### Which of the crystals that contain magnesium had the maximum zone-centre phonon frequency without LO shift we wanted

We had 14 crystals that contain magnesium and wanted one with a maximum zone-centre phonon frequency without LO shift of 977 cm⁻¹, give or take 7 cm⁻¹. Each candidate took its own r2SCAN calculation in the unnamed plane-wave code, one after the other.

Earlier calculations had already given us the volume per atom of all the candidates. They are listed here.

```
candidate             volume per atom (Å³)
Mg2ZnCd2Te5 (R3m)                    33.31
MgZnS2 (I-42d)                       21.10
Ca2MgTe3 (Cc)                        40.52
MgZn3S4 (P3m1)                       20.33
MgZn2HgTe4 (P-4m2)                   31.50
MgSe (wurtzite)                      26.30
MgAg2SnTe4 (I-42m)                   33.66
MgZn2Te3 (Cmc2_1)                    30.26
MgAl3B8 (Pmmm)                        8.59
MgAu (CsCl type)                     17.49
Mg2AlCuSe4 (I-42m)                   23.89
MgSiSe3 (R-3)                        21.27
Mg2Sn (antifluorite)                 25.76
MgZn2Te3 (P6_3mc)                    30.28
```

Earlier work on crystals that contain magnesium had shown that a larger volume per atom mostly meant a lower maximum zone-centre phonon frequency without LO shift, so we chose accordingly.

1. The first candidate was MgZn2Te3 (P6_3mc), and its maximum zone-centre phonon frequency without LO shift came out as 295 cm⁻¹.
2. With the result below the target, we chose MgAu, which had a smaller volume per atom at 17.49 Å³, and got 199 cm⁻¹.
3. For MgAu the value went the wrong way, which showed that volume per atom did not tell the whole story. The search continued. To bring the value up, the next pick had a smaller volume per atom. It was MgAl3B8, whose volume per atom was 8.59 Å³, and the result was 975 cm⁻¹.

That matched the target of 977 cm⁻¹, and the search ended after three runs.